The aim of this search is to identify, among 14 lanthanum-doped crystals, one whose substitution energy equals -1.158 eV to within 0.090 eV. Each candidate was calculated individually with UPET at the PET-OMAD-S level.

The table below gives the change in volume per atom of each candidate, taken from earlier calculations.

```
candidate	crystal structure	defect	change in volume (%)
YSi2	I4_1/amd	La-doped, cell of 30 atoms	1.080
CaIn2	P6_3/mmc	La-doped, cell of 36 atoms	0.463
SrAg2Si2	I4/mmm	La-doped, cell of 25 atoms	-0.627
Y2PN	R-3m	La-doped, cell of 28 atoms	1.841
YB2C2	P4/mbm	La-doped, cell of 40 atoms	1.984
KAu4Sn2	I4/mcm	La-doped, cell of 28 atoms	-1.391
SrPd2As2	I4/mmm	La-doped, cell of 25 atoms	-0.479
Ba2CuHgO4	P4/mmm	La-doped, cell of 32 atoms	-0.182
Ba3N	P6_3/mcm	La-doped, cell of 24 atoms	-2.191
SrCu2O3	Pmmn	La-doped, cell of 48 atoms	0.032
BaMoO3	cubic perovskite	La-doped, cell of 40 atoms	-0.376
Mg3Zn5O8	P3m1	La-doped, cell of 48 atoms	2.930
ZrO2	P4_2/nmc	La-doped, cell of 24 atoms	4.888
YB4	P4/mbm	La-doped, cell of 40 atoms	1.238
```

Previous results for lanthanum-doped crystals show a general tendency for the substitution energy to be higher when the change in volume per atom is larger, and candidates were chosen with this in mind.

1. For La-doped SrCu2O3, taken first, the result is -0.007 eV.
2. The value lies above the target. The next candidate, La-doped KAu4Sn2, has a smaller change in volume per atom of -1.391 % and yields -1.192 eV.

The calculation for La-doped KAu4Sn2 yields -1.192 eV, satisfying the target. This concluded the search after two runs.